Target: an electron affinity of 4.64 eV, give or take 0.07 eV. Candidates: 10 films with (100) faces. Method: r2SCAN in VASP, one crystal per run. For every candidate, the band gap is available from earlier calculations. They are listed below.

| candidate | crystal structure | film | band gap (eV) |
|---|---|---|---|
| AlGa4Sb5(100) | Imm2 | 6.6 Å | 0.26 |
| Al4InSb4P(100) | I-4 | 14.4 Å | 0.66 |
| Ga5As2P3(100) | C2 | 13.1 Å | 1.27 |
| Sc3Al2N5(100) | C2/m | 8.8 Å | 1.21 |
| AlGa2Sb3(100) | I-4m2 | 6.6 Å | 0.29 |
| Au4IN(100) | I-4m2 | 7.2 Å | 0.95 |
| CsAuBr3(100) | I4/mmm | 11.5 Å | 1.08 |
| Sr2HfSnO6(100) | I4/m | 8.5 Å | 3.03 |
| BaZrO3(100) | I4/mcm | 6.0 Å | 4.10 |
| Zn2CdS3(100) | Cmc2_1 | 5.9 Å | 3.11 |

In earlier results for films with (100) faces, band gap and electron affinity mostly move in opposite directions: a larger band gap, a smaller electron affinity. That tells us where to look.

The first crystal calculated is Zn2CdS3(100). Result: 3.55 eV.

The result is below the target, so we move to a smaller band gap. Ga5As2P3(100) has 1.27 eV and gives 3.75 eV.

Below target. Next is AlGa4Sb5(100), with a smaller band gap of 0.26 eV. Result: 4.61 eV.

That matches the target of 4.64 eV, so this crystal is the one, found after three runs.